The question is which share of Pd replaced by Ru brings the Debye temperature of Pd (fcc) to 227.71 K, within 20.00 K. Calculations with PET-OMAD-S in UPET answer it. The available settings are limited to 0, 25, 50, 75 and 100 %.

The search begins at 25 %, with a result of 390.56 K.

The value is too high, and one run does not show the direction. A second run at 50 % gives 443.33 K.

The last change took the value away from the target. At 0 %, on the other side, the result is 225.99 K.

The target was 227.71 K. This result is within tolerance, and the search stops here.

The interpolated setting for exactly 227.71 K is about 0.3 %.

Complete run log, in sequence:

| share replaced (%) | elastic Debye temperature (K) |
|---|---|
| 25 | 390.56 |
| 50 | 443.33 |
| 0 | 225.99 |